I wanted to find which of 12 films that contain selenium has an electron affinity of 3.12 eV, within 0.04 eV, calculating the electron affinity for one candidate at a time with HSE06@PBE in GPAW. Structural relaxation was done separately, with PBE, before these runs. The band gap of each candidate is known from earlier calculations and is listed below.

\begin{tabular}{lrrr}
\hline
candidate & crystal structure & film & band gap (eV) \\
\hline
Zn2CdSe2S(010) & Cm & 6.1 Å & 2.74 \\
BeCd2Se2S(010) & Imm2 & 12.3 Å & 2.19 \\
HgSe(10-10) & P3\_221 & 8.7 Å & 1.79 \\
ZnSe(110) & zinc blende & 12.2 Å & 2.55 \\
Mg6Te2SeS3(10-10) & P31m & 12.8 Å & 3.33 \\
Mg3Cd3Te2SeS3(10-10) & P31m & 19.5 Å & 2.24 \\
Si5Se2S8(110) & – & 10 Å, Se at the surface & 3.14 \\
Cd5SeS4(11-20) & R3m & 6.3 Å & 2.51 \\
MgCd2SeS2(11-20) & P3m1 & 8.4 Å & 2.84 \\
Ga2Se3(010) & Cc & 6.0 Å & 2.34 \\
Mg2SeS(11-20) & R3m & 8.3 Å & 3.84 \\
SiSe2(110) & I-42d & 10.6 Å & 2.92 \\
\hline
\end{tabular}

To choose among the candidates, I rely on earlier results for films that contain selenium, which show that those with a larger band gap mostly have a smaller electron affinity.

Starting candidate: Si5Se2S8(110), result 3.88 eV. Since the value exceeds the target, I took Mg2SeS(11-20), whose band gap is larger at 3.84 eV. The result was 3.09 eV. That matches the target of 3.12 eV within the tolerance, so this is the crystal I was after.